## Sr2HfTiO6 (Pmm2): biaxial strain in the (010) plane required for a target band gap

At which biaxial strain in the (010) plane does the band gap of Sr2HfTiO6 (Pmm2) come to 2.52 eV, within 0.02 eV? This is determined with PBE in CP2K. Before the calculations, each structure was relaxed with r2SCAN. Runs exist for -1.5, 0, +1.5 and +3 % and for no other setting.

We start at 0 %, which gives 2.26 eV. The result is below the target. To find the direction, a second run is made at -1.5 %, which gives 2.08 eV.

A linear estimate from the last two runs puts the target at about +2.2 %. The nearest setting available is +1.5 %, which gives 2.38 eV. From a straight line through the last two results, the target lies at about +2.9 %. We run at +3 %, the nearest setting available, and obtain 2.52 eV. With 2.52 eV at +3 %, the target of 2.52 eV is reached after four runs.